## Picking a crystal by longitudinal speed of sound from among crystals of space group I-42d

Our goal is to find, among 12 crystals of space group I-42d, a crystal with a longitudinal speed of sound of 3.3 km/s, to within 0.1 km/s. The longitudinal speed of sound is calculated with PBEsol in SIESTA, one candidate at a time.

We start from what earlier calculations tell us about the mean nearest-neighbour distance of each candidate:

| candidate | mean nearest-neighbour distance (Å) |
|---|---|
| Ga2SiS | 2.40 |
| Ga2SiSe | 2.44 |
| GaCuSe2 | 2.43 |
| Cd2SeS | 2.54 |
| LiGaSe2 | 2.46 |
| MgSiP2 | 2.33 |
| CdSnAs2 | 2.65 |
| SnS2 | 2.44 |
| LiInTe2 | 2.76 |
| MgGeP2 | 2.40 |
| Ga2GeSe | 2.47 |
| LiInS2 | 2.44 |

Earlier results give a useful rule for crystals of space group I-42d: where the mean nearest-neighbour distance is larger, the longitudinal speed of sound is mostly lower. We let this guide the choice.

We start with MgGeP2, and its longitudinal speed of sound comes out as 6.0 km/s. The result exceeds the target, so a larger mean nearest-neighbour distance is needed. LiInTe2 has 2.76 Å and gives 2.9 km/s. As the result falls short of the target, CdSnAs2, with a smaller mean nearest-neighbour distance of 2.65 Å, is calculated next and gives 4.0 km/s. After three runs, the picture is this. Based on our results and the rule behind the search, the wanted crystal should have a mean nearest-neighbour distance between 2.65 Å and 2.76 Å. When we check the untried candidates, not one of them has a mean nearest-neighbour distance in that interval. So we close the search without finding it. For reference, the closest value we saw was LiInTe2's, 2.9 km/s.